**Crystals of space group C2/m that contain tungsten: matching a target formation energy**

Among 11 crystals of space group C2/m that contain tungsten, one with a formation energy of -0.3177 eV/atom is sought. The tolerance is 0.0200 eV/atom. Candidates are calculated one after the other with r2SCAN in VASP.

Earlier calculations give the mean nearest-neighbour distance of each candidate. The table lists them.

| candidate | mean nearest-neighbour distance (Å) |
|---|---|
| NbW2Mo3 | 2.7437 |
| VW2Si4Ge2 | 2.5857 |
| WMo3 | 2.7335 |
| WSiGe | 2.6097 |
| HfTi2WO8 | 1.9790 |
| W3Mo5N8 | 2.1587 |
| TaW2Mo | 2.7545 |
| NbAl6W | 2.6841 |
| W5Se8 | 2.5080 |
| WSnTeSe3 | 2.6085 |
| HfTa2W2C5 | 2.1768 |

Earlier results for crystals of space group C2/m that contain tungsten show a trend. Those with a larger mean nearest-neighbour distance mostly have a higher formation energy. This guides the choice. The rule applies only to crystals of space group C2/m that contain tungsten.

The opening candidate is VW2Si4Ge2, with a result of -0.1996 eV/atom. The result is too high. Next comes W5Se8, with a smaller mean nearest-neighbour distance of 2.5080 Å. Its value is -0.3099 eV/atom. That is the crystal looked for. No further candidates are needed.